## Biaxial strain in the (0001) plane as a handle on the volume per atom of LiCoO2 (R-3m)

What we want is the biaxial strain in the (0001) plane at which LiCoO2 (R-3m) has a volume per atom of 8.263 Å³, give or take 0.020 Å³. To find it, we run PET-OMat-S calculations in UPET. Before guessing, remember that the setting can only be -1.2, 0, +1.2 and +2.4 %, because those are the runs we are able to do.

The first run, at 0 %, gives 8.135 Å³. We are too low at this point. The physics helps here: stretching a crystal usually gives it more volume. So we move to +1.2 %, and that gives 8.266 Å³. That is within the tolerance, so we stop.